At which biaxial strain in the (0001) plane does the elastic constant C13 of ZnSiN2 (R3m) come to 128.86 GPa, within 2.00 GPa? Calculations with PBEsol in Quantum ESPRESSO give the answer. Keep in mind that runs exist for -4.5, -3, -1.5 and 0 % only.

Starting at 0 %, we obtain 97.34 GPa. The first run was made at an extreme setting, and the result was below the target. Only one side of the range is left to try. With -3 % the value is 119.07 GPa. Drawing a straight line through the last two results, we expect the target at about -4.4 %. The run at -4.5 %, the nearest setting we can use, gives 130.09 GPa. Since this is within the tolerance, the search is complete.